## Finding the share of In replaced by Al that gives InP (zinc blende) a target volume per atom

A volume per atom of 22.5 Å³, within 0.3 Å³, is targeted for InP (zinc blende) by varying the share of In replaced by Al. All runs were made in tblite with GFN1-xTB. Only a fixed set of settings can be used for the runs, namely 0, 50, 75 and 100 %.

The first run, at 100 %, gives 21.5 Å³.

75 % was taken next, giving 22.6 Å³. This follows because the first run, made at an extreme setting, was too low, so only settings on one side were left.

With this, the tolerance is satisfied and the search was stopped.